For GeSe (Pnma), the transverse strain is to be brought to -0.20 %, within 0.05 %, by varying the strain along [001] under uniaxial stress. Calculations with rev-vdW-DF2 in VASP 6.6.1 supply the values. Only the settings -1.5, -0.75, +0.75 and +1.5 % can be computed.

A first calculation at -0.75 % yields 0.24 %. The current result is too high, and a crystal that is stretched in one direction usually shrinks across it. This points to +1.5 % as the next setting. The run there gives -0.50 %. A linear estimate from the last two results puts the target near +0.59 %. The closest setting available, +0.75 %, gives -0.23 %. The search ends here, after three runs. The result is within the tolerance.